Here we search 10 crystals of three elements for an effective electron mass of 0.32 mₑ, allowing 0.02 mₑ. The calculations use rev-vdW-DF2 in CP2K 2026.2 and treat one candidate at a time. Before starting, it helps to recall the band gap of the candidates, known from earlier calculations:

```
candidate                  band gap (eV)
ScInN2 (R3m)                       0.880
NaSrSb (P-62m)                     0.951
Mg3ZnSe4 (R-3m)                    0.675
HfPbO3 (cubic perovskite)          2.378
Al5As3P2 (R3m)                     1.398
CaMg2Sb2 (P-3m1)                   0.905
BiSeI (Pnma)                       1.353
SrCN2 (R-3m)                       2.965
SbSI (Pnma)                        1.515
Hg2IF (I4mm)                       1.535
```

The choice is guided by what earlier results show for crystals of three elements. Within this group, a larger band gap mostly comes with a larger effective electron mass.

The calculation for ScInN2 comes first and gives 0.18 mₑ. Since the value is too low, the next candidate should have a larger band gap. We take SbSI, with 1.515 eV, which gives 0.33 mₑ. This is close enough to the target, so we have found the crystal in question.